Task: among 12 crystals of three elements, find one with a formation energy of -0.2231 eV/atom, within 0.0500 eV/atom. Each candidate is calculated separately with PBEsol in SIESTA 5.4.2.

Known from earlier calculations, the volume per atom of each candidate is given in the following table.

```json
[
  {"candidate": "Ni2RhTe4", "structure": "C2/m", "volume per atom (Å³)": 20.76},
  {"candidate": "Ga2AsN", "structure": "P-4m2", "volume per atom (Å³)": 16.75},
  {"candidate": "Zn4SnO5", "structure": "R3m", "volume per atom (Å³)": 12.85},
  {"candidate": "GaB2N3", "structure": "Imm2", "volume per atom (Å³)": 7.49},
  {"candidate": "SiGe2Sn", "structure": "R3m", "volume per atom (Å³)": 25.26},
  {"candidate": "K4HgP2", "structure": "R-3m", "volume per atom (Å³)": 34.28},
  {"candidate": "Zr2WSi2", "structure": "P4/mbm", "volume per atom (Å³)": 16.75},
  {"candidate": "SrCdSi3", "structure": "I4mm", "volume per atom (Å³)": 20.91},
  {"candidate": "CuAg5Sn6", "structure": "P-3m1", "volume per atom (Å³)": 22.19},
  {"candidate": "ScAgSe2", "structure": "P2_12_12_1", "volume per atom (Å³)": 21.32},
  {"candidate": "Mg4ZnSe5", "structure": "C2/m", "volume per atom (Å³)": 20.41},
  {"candidate": "ZrHfIn2", "structure": "Pmc2_1", "volume per atom (Å³)": 22.39}
]
```

Among crystals of three elements, earlier results show that a larger volume per atom mostly goes with a higher formation energy. We use this to choose the next candidate.

We start with Zr2WSi2. Its formation energy comes out as -0.8137 eV/atom.

The result is too low, so the search moves to a larger volume per atom. For SiGe2Sn, with 25.26 Å³, the value is 0.0795 eV/atom.

Next, a linear estimate from the last two results gives a volume per atom of about 22.38 Å³, so ZrHfIn2 (22.39 Å³) is calculated. It gives -0.1282 eV/atom.

The last two results, joined by a straight line, point to a volume per atom of about 21.08 Å³. Of those left, SrCdSi3 with 20.91 Å³ is nearest. It yields -0.1941 eV/atom.

The search among the candidates therefore ends with this crystal, whose result lies within the tolerance.